Which pressure gives NbC (rock salt) an elastic constant C12 of 124.7 GPa, within 0.4 GPa? To find out, we calculate the elastic constant C12 with PBEsol in VASP at several settings. The choice is restricted to 0, 2, 4 and 6 GPa, since these are the only settings at which a run can be made.

Our first calculation is made at 0 GPa. It gives 121.9 GPa.

Starting at an end of the range gave a value that was too low. That leaves a single direction to search in, and the next choice is 4 GPa. It yields 127.8 GPa.

By a straight-line estimate from the two latest runs, we need about 1.9 GPa. The closest setting is 2 GPa, which gives 124.8 GPa.

That is close enough to the target of 124.7 GPa, so we stop.

For reference, every run from the steps above is collected in the following table, in the order in which it was made.

| pressure (GPa) | C12 (GPa) |
|---|---|
| 0 | 121.9 |
| 4 | 127.8 |
| 2 | 124.8 |